Which pressure gives AlAs (zinc blende) a lattice parameter a of 5.680 Å, within 0.004 Å? Each run is a PET-OMat-S calculation in UPET. Calculations can be done at 0, 1, 2 and 3 GPa only.

The first run, at 0 GPa, gives 5.733 Å. So far the result is too high. Because pressure usually shortens the lattice parameters, the search moves to 1 GPa. The result there is 5.706 Å. On a straight line through the last two runs, the target falls at about 2.0 GPa. The run at 2 GPa, closest to that, gives 5.680 Å. This is within the tolerance, so the search ends.